Picking from crystals that contain molybdenum by elastic constant C11

I look for an elastic constant C11 of 435.8 GPa, within 10.0 GPa, among 14 crystals that contain molybdenum. The calculations are done with PET-MAD-S 1.6 in UPET, one crystal at a time.

Here is the formation energy of each candidate, as found in earlier calculations.

```
candidate  structure  formation energy (eV/atom)
TiPtMo2     P4_2/mmc                       −0.35
MoSiC2         P-4m2                        0.32
Ta3WMo4N4       P4mm                       −0.71
HfW2MoN4       P-3m1                       −0.62
Hf2NbMoN4      P-6m2                       −1.36
WMoSiC          P3m1                       −0.14
NbMo3         P4/mmm                       −0.06
TaWMoP3         P3m1                       −0.68
Ta5MoC6        P-3m1                       −0.60
Al4CuMo       I4/mmm                       −0.14
NbMo3           R-3m                       −0.04
Al2Mo         I4/mmm                       −0.17
HfMoCN           R3m                       −0.90
W2MoN3         P-6m2                       −0.28
```

Earlier results for crystals that contain molybdenum show that those with a higher formation energy mostly have a lower elastic constant C11. I use this to guide my choice. To begin, I calculate TiPtMo2 and obtain an elastic constant C11 of 349.2 GPa. The result is too low. The next candidate should have a lower formation energy, so I take HfW2MoN4, with −0.62 eV/atom, and obtain 484.8 GPa. Drawing a straight line through the two latest points, I expect the target at a formation energy of about −0.52 eV/atom. I take Ta5MoC6, at −0.60 eV/atom, the nearest one left, and obtain 440.6 GPa. That meets the target 435.8 GPa within the tolerance, so the search ends with this crystal.